### Which of the crystals of four elements has the wanted minimum direct gap

The task: find, among 14 crystals of four elements, a crystal whose minimum direct gap equals 2.871 eV to within 0.100 eV. r2SCAN calculations in VASP 6.6.1 handle one candidate at a time. We take the crystal structures from an earlier relaxation with PBEsol.

Each candidate comes with a known mean atomic mass, listed below.

```
candidate     structure  mean atomic mass (u)
Na2CdSnTe4        I-42m                  98.4
LiInMoO4             Cm                  40.2
Na2Li2SO            R3m                  18.0
Al2GaBAs4            Cm                  54.3
Cs2Sn2Br3Cl3       P4mm                  84.9
YTi2NbO8            I-4                  33.8
LuIn2BiO6         P-3m1                  71.0
CsKPb2I6         P4/mmm                 134.8
ZrSi2GeO8          Cmm2                  29.0
Ba2AgIO6          Fm-3m                  60.5
NaScZr2O6          Pmm2                  34.6
Cd2SeSO6             Pm                  43.2
ScAlIn2N4          P3m1                  44.7
YSc4GaN6           P4mm                  35.2
```

For crystals of four elements, earlier results link a higher mean atomic mass mostly to a smaller minimum direct gap. We pick candidates with this in mind.

First we compute LiInMoO4 and find a minimum direct gap of 2.608 eV. Too low, so we turn to a lower mean atomic mass and pick YTi2NbO8 (33.8 u). The result is 2.863 eV. The result satisfies the target 2.871 eV, so the search ends here. It takes two runs.